For ZnHgSe2 (P3m1), the question was which pressure would bring the mean nearest-neighbour distance to 2.5598 Å, within 0.0020 Å. Runs with PBE in VASP were made to settle it. The available settings were 0, 0.5, 1 and 1.5 GPa, and no calculations were made between or beyond them.

At 0 GPa, the first calculation gave 2.5649 Å.

Given a value that was too high, and given that pressure usually brings the atoms closer together, the search moved to 1 GPa. The calculation returned 2.5488 Å.

Treating the last two results as lying on a straight line gave an estimate of about 0.32 GPa, so the next run was made at 0.5 GPa, yielding 2.5567 Å.

The runs for 0 GPa and 0.5 GPa, neighbours among the available settings, lay on either side of 2.5598 Å. Both were outside the tolerance, so no setting was found. The nearer result was 2.5567 Å for 0.5 GPa. Along a straight line between the two results, the target would have been reached at about 0.31 GPa.